### A search among crystals of space group Pmn2_1 for a given formation energy

The task is to identify, among 11 crystals of space group Pmn2_1, one with a formation energy of -0.16 eV/atom within 0.04 eV/atom. Calculations with rev-vdW-DF2 in VASP are carried out for one candidate at a time.

The known values of mean atomic mass for the candidates are collected in the table below.

```
candidate	mean atomic mass (u)
MgGeF4	29
Ge2AsF	60
PbSe4S	93
Al2NCl	26
MoSeO6	34
ZrWSe4	98
InNiCuSn	89
ReSnTe2S2	104
In2NCl	70
Sn2AsF	83
HgZnTe2	130
```

For crystals of space group Pmn2_1, a higher mean atomic mass has mostly been accompanied by a higher formation energy in earlier results. This relation is used to direct the search.

The search started from Ge2AsF, for which the calculated formation energy is -0.66 eV/atom.

Because the result is too low, a candidate with a higher mean atomic mass followed, namely Sn2AsF with 83 u. The calculated value is -0.83 eV/atom.

Against expectation, the value for Sn2AsF lies further from the target, so the mean atomic mass cannot account for everything. The search is continued nonetheless. Since the value falls short of the target, the next candidate was chosen with a higher mean atomic mass. This is ReSnTe2S2, at 104 u, and the result was -0.15 eV/atom.

This identifies the crystal sought, and no further candidates need to be examined.